Crystal selection by change in volume per atom among lead-doped crystals

This search determines which of 8 lead-doped crystals reaches a change in volume per atom of 1.1 % within 0.1 %. The change in volume per atom is obtained with r2SCAN+rVV10+SOC in the unnamed plane-wave code, for one candidate per run. The distance to the site's neighbours of each candidate, known from earlier calculations, is listed below.

| candidate | crystal structure | defect | mean distance to neighbours (Å) |
|---|---|---|---|
| Al3Rh2Ru | P4/mmm | Pb-doped, cell of 24 atoms | 2.6629 |
| SnSe | rock salt | Pb-doped, cell of 32 atoms | 3.0314 |
| Ti3AlC | Pm-3m | Pb-doped, cell of 40 atoms | 3.0053 |
| SnO | P4/nmm | Pb-doped, cell of 32 atoms | 2.3580 |
| AlAgS2 | P3m1 | Pb-doped, cell of 36 atoms | 2.9400 |
| PtN2 | Pa-3 | Pb-doped, cell of 48 atoms | 2.2123 |
| GaAgO2 | R-3m | Pb-doped, cell of 52 atoms | 2.1950 |
| Bi3Te2S | P-3m1 | Pb-doped, cell of 36 atoms | 3.1901 |

The choice is guided by earlier results for lead-doped crystals: in these, the change in volume per atom is mostly smaller where the distance to the site's neighbours is larger.

1. The first candidate is Pb-doped PtN2. Its change in volume per atom is 2.0 %.
2. Since the value exceeds the target, the search moves to a larger distance to the site's neighbours. Pb-doped SnO, at 2.3580 Å, gives 1.1 %.

The result agrees with the target of 1.1 % within the tolerance. This crystal is therefore the one sought, found after two runs.